For AlRu (CsCl type), the Fermi velocity depends on strain along [001] under uniaxial stress. The aim is a value of 5.886 ×10⁵ m/s, within 0.005 ×10⁵ m/s. The calculations are done with r2SCAN+rVV10 in VASP 6.6.1. The settings at which a calculation may be performed are restricted to -1.6, -0.8, 0, +0.8 and +1.6 %.

The search begins at 0 %. There the value is 5.845 ×10⁵ m/s. Too low so far. One point cannot show the trend. The next run is at -1.6 %, and it gives 5.884 ×10⁵ m/s. The value is close enough to the target. No further runs are needed.